## Finding the pressure that gives Ta2Nb3N5 (R-3m) a chosen density

The density of Ta2Nb3N5 (R-3m) is to be brought to 11.23 g/cm³, within 0.03 g/cm³, by varying the pressure. Each run is a PBEsol calculation in VASP. The accessible settings are limited to 0, 5, 10 and 20 GPa.

A first run at 20 GPa yields 11.84 g/cm³. So far the value is too high, and pressure raises the density. Hence the next run uses 5 GPa. Result: 11.39 g/cm³. A linear estimate from the last two runs gives about -0.3 GPa. The next run uses the nearest setting, 0 GPa, and gives 11.23 g/cm³. This matches the target of 11.23 g/cm³ within the tolerance, so the search ends after three runs.